## A chosen formation energy sought among crystals of space group I-42d

Which of 16 crystals of space group I-42d has a formation energy of −1.1523 eV/atom within 0.1000 eV/atom? Formation energy is calculated one candidate at a time with LDA in SIESTA 5.4.2. Known mean atomic mass of each candidate:

| candidate | mean atomic mass (u) |
|---|---|
| LiGaTe2 | 83 |
| CdSiAs2 | 73 |
| TlCuTe2 | 131 |
| AlAgS2 | 50 |
| LiBO2 | 12 |
| AlCuS2 | 39 |
| TlCuSe2 | 106 |
| NaAlSe2 | 52 |
| CdGeAs2 | 84 |
| NaBO2 | 16 |
| LiAlSe2 | 48 |
| MgCdTe2 | 98 |
| AlAuS2 | 72 |
| HgCdTe2 | 142 |
| ZnGeAs2 | 72 |
| LiAlS2 | 25 |

For crystals of space group I-42d, earlier results link a higher mean atomic mass mostly to a higher formation energy. The choice of candidates follows this.

The first candidate, AlAuS2, gives −0.6887 eV/atom.

The result is too high, which points to a lower mean atomic mass. The next candidate is therefore NaAlSe2, with a mean atomic mass of 52 u, and it gives −1.0781 eV/atom.

Match found after two runs: this crystal meets −1.1523 eV/atom within tolerance.